**Which strain along [001] under uniaxial stress brings LaAlO3 (cubic perovskite) to the set volume per atom**

Goal: find the strain along [001] under uniaxial stress at which the volume per atom of LaAlO3 (cubic perovskite) reaches 11.084 Å³, within 0.010 Å³. Calculations with PET-OMat-S in UPET answer this. Calculations are available at 0, +1, +2 and +3 % and at no other settings.

At 0 % the result is 11.062 Å³.

Next run: +1 %, chosen because the value is too low and stretching a crystal usually gives it more volume. It gives 11.111 Å³. Neither 0 % nor +1 % is within the tolerance, although 11.084 Å³ falls between their results and no available setting lies between them. Best: 0 %, 11.062 Å³. Interpolating linearly gives about +0.4 %.